## Setting the density of ScTaS2 (P-3m1) through the biaxial strain in the (11-20) plane

The aim is to find the biaxial strain in the (11-20) plane at which ScTaS2 (P-3m1) has a density of 7.28 g/cm³, to within 0.02 g/cm³. Calculations use PBE in GPAW. The choice of setting is limited to 0, +1.5, +3 and +4.5 %.

First run: 0 %, giving 7.39 g/cm³. The current result is too high. It is known that stretching a crystal usually lowers its density. This points to +1.5 %, which gives 7.27 g/cm³.

This value is within the tolerance of the target. The search took two runs in total. For exactly 7.28 g/cm³, interpolation between runs gives a setting of about +1.37 %.